We want to find the biaxial strain in the (001) plane at which SmRuSi (P4/nmm) has a volume per atom of 20.564 Å³, give or take 0.030 Å³. To find it, we run MACE-MPA-0 calculations in MACE 0.3.16. The available settings are limited to 0, +0.8, +1.6 and +2.4 %.

Our first try is at 0 %, which gives 20.168 Å³. Our current value is too low, and stretching a crystal usually gives it more volume. The search therefore moves to +1.6 %, which gives 20.478 Å³. A linear estimate from the last two runs points to about +2.04 %. The nearest setting we can use is +2.4 %, and it gives 20.651 Å³. Neither +1.6 % nor +2.4 %, which are neighbours among the settings, gives a result within the tolerance, although the target of 20.564 Å³ lies between their results. The closest is +1.6 %, with 20.478 Å³. A straight line between the two points reaches the target at about +2.00 %.